Problem: 12 crystals of space group P-43m that contain sulfur are candidates for a density of 5.92 g/cm³, within 0.10 g/cm³. We calculate them one by one with AM05 in SIESTA 5.4.2. The mean atomic mass of each candidate is already known:

| candidate | mean atomic mass (u) |
|---|---|
| Cu4SO | 50.37 |
| Hg4SeS3 | 122.19 |
| Zn4SeS3 | 54.58 |
| Zn4Se3S | 66.31 |
| Cs4MoS4 | 83.98 |
| NbCu3S4 | 51.47 |
| Zn3CdS4 | 54.60 |
| Rb4MoS4 | 62.90 |
| HgPb3S4 | 118.80 |
| Hg3PbS4 | 117.15 |
| ZnCd3S4 | 66.36 |
| Tl4MoS4 | 115.75 |

Guide: in earlier results for crystals of space group P-43m that contain sulfur, the density is mostly higher where the mean atomic mass is higher. Calculating Rb4MoS4 first yields a density of 3.09 g/cm³. Too low, so the next pick has a higher mean atomic mass: Hg4SeS3, 122.19 u, giving 7.46 g/cm³. Too high, so the next pick has a lower mean atomic mass: ZnCd3S4, 66.36 u, giving 4.65 g/cm³. By a straight line through the last two points, the target needs a mean atomic mass near 91.59 u. Cs4MoS4, with 83.98 u, is closest among the rest and yields 3.66 g/cm³. The value for Cs4MoS4 is further off than before, against the rule of thumb. Mean atomic mass is not all that matters, and the search continues. To bring the value up, we choose a higher mean atomic mass. HgPb3S4 has 118.80 u and gives 5.98 g/cm³. This crystal meets the tolerance and ends the search.